# Biaxial strain in the (001) plane required for a target effective hole mass in YSc2In2N5 (Cm)

Target: an effective hole mass of 0.73 mₑ for YSc2In2N5 (Cm), within 0.01 mₑ. Variable: biaxial strain in the (001) plane. Method: PBEsol in VASP 6.6.1. Runs are available only at -1, 0, +1 and +2 %.

The first run, at 0 %, gives 0.52 mₑ. This is below the target. To find which way to go, a second run follows at -1 %. It gives 0.48 mₑ. The last change took the value away from the target. At +1 %, on the other side, the result is 0.71 mₑ. Not far enough yet. Continuing in the same direction to +2 %: 0.73 mₑ. The target is 0.73 mₑ, and this result is within tolerance. The search ends after four runs.